A search among crystals of space group Cm for a given band gap

Among 8 crystals of space group Cm, one with a band gap of 1.842 eV, within 0.070 eV, is sought. Candidates are calculated one at a time with HSE06 in the unnamed code.

Already known for each candidate is the mean atomic mass, listed as follows.

```
candidate,mean atomic mass (u)
Al2CoPd6,83.49
Zn3Al3SbAs2Se3,65.47
GeSn2TeSe3,96.37
ZnGaCuSe3,72.59
Zr3SnO8,43.36
ZnAlCuSe3,65.47
ZnInCuSe3,80.11
Y5ScAs3Te3,91.42
```

Since earlier results for crystals of space group Cm mostly pair a higher mean atomic mass with a smaller band gap, the search is steered accordingly.

Starting with Zr3SnO8, the result is 5.540 eV. Too high. Moving to a higher mean atomic mass, the next candidate is ZnInCuSe3 (80.11 u), which gives 0.962 eV. A straight line through the two latest results suggests a mean atomic mass near 73.05 u. The remaining crystal closest to it is ZnGaCuSe3 (72.59 u), with a result of 1.171 eV. This result is too low, so a crystal with a lower mean atomic mass is taken next: Zn3Al3SbAs2Se3, with a mean atomic mass of 65.47 u. It gives 1.875 eV. This crystal is therefore the one sought, found after four runs.